### Finding the uniaxial strain along z that gives Ag2O (Pn-3m) a chosen energy above the undeformed crystal

I tried to determine the uniaxial strain along z at which Ag2O (Pn-3m) reaches an energy above the undeformed crystal of 0.8 meV/atom, allowing a deviation of 0.2 meV/atom. All runs were done with PBEsol in the unnamed plane-wave code. The settings available to me were +0.6, +1.2, +1.8, +2.4 and +3 %, and no others.

The first calculation was at +0.6 %, and the result was 0.2 meV/atom.

Because the energy rises as the crystal is deformed further, and my value was too low, I tried +1.2 % next and obtained 0.7 meV/atom.

Because this result is within the tolerance of the target, I did not need any further runs.